Using UPET at the PET-MAD-S 1.6 level, we calculate the elastic constant C12 of 11 crystals that contain silver one at a time until a value of 23 GPa, within 3 GPa, is found. The table below gives the formation energy of each candidate, taken from previous calculations.

```
candidate,structure,formation energy (eV/atom)
Li4AgBr5,I4/mmm,-1.58
CuAgSn,I4/mmm,0.09
SrAgN,P4_2/mmc,-0.34
K2AgAs,P6_3/mmc,-0.37
BaLaAg4,F-43m,-0.15
MgAgAuSn,F-43m,-0.16
Ag3Bi2PSe6,P-3m1,-0.17
La2MgInAg4,P4/mmm,-0.33
CuAgPdGe,F-43m,-0.01
LaAg3B2,P6/mmm,0.40
Ag4AsF,R-3m,-0.27
```

For crystals that contain silver, earlier data suggest that the elastic constant C12 is mostly higher where the formation energy is higher, which is used to direct the search.

We begin with CuAgSn, for which the elastic constant C12 is 49 GPa. The result is above the target, so SrAgN, with a lower formation energy of -0.34 eV/atom, is calculated next and gives 53 GPa. With SrAgN, the result diverges from the target despite the rule of thumb, suggesting that factors other than the formation energy also play a role. The search goes on. Since the result lies above the target, the next candidate should have a lower formation energy. The choice is K2AgAs (-0.37 eV/atom), giving 21 GPa. The target is reproduced within the tolerance, and this crystal is accordingly selected.